Which of 12 crystals of space group R-3 has a maximum atomic spin moment of 1.14 μB, within 0.07 μB? The maximum atomic spin moment is calculated with PBEsol in VASP for one candidate at a time. The density of states near the Fermi level of every candidate is known from previous calculations and is collected in the following table.

| candidate | DOS within 0.2 eV of the Fermi level (states/eV per atom) |
|---|---|
| Ba2SrRuS6 | 0.974 |
| TiFeBi2O6 | 0.382 |
| La2AlRuO6 | 0.453 |
| CuMoF6 | 0.757 |
| TiCrO3 | 0.358 |
| Sc2AlRuO6 | 0.573 |
| VPbB2O6 | 0.470 |
| BaMoB2O6 | 0.370 |
| BaY2FeO6 | 0.494 |
| ZrCuO3 | 0.881 |
| GaNiO3 | 0.720 |
| CoNiO3 | 0.435 |

For crystals of space group R-3, previous results indicate that the maximum atomic spin moment is mostly smaller where the density of states near the Fermi level is higher. The search uses this to select candidates. TiFeBi2O6 is taken first, with a result of 3.57 μB. To bring the value down, a crystal with a higher density of states near the Fermi level is needed. Ba2SrRuS6, with 0.974 states/eV per atom, gives 1.20 μB. This crystal is therefore the one sought, and the search ends.